Pressure needed to reach a target band gap for Mg4Ga2O7 (P6_3/mmc)

Sought here is the pressure that gives Mg4Ga2O7 (P6_3/mmc) a band gap of 2.68 eV within 0.02 eV. The values come from PBEsol in VASP. Runs are possible only at 0, 4, 8 and 16 GPa.

The search begins at 0 GPa, with a result of 2.55 eV.

With the first run at a limit of the range and its value too low, the remaining choices all lie on one side. The run at 4 GPa yields 2.69 eV.

This falls within the tolerance, so the search for 2.68 eV ends with two runs.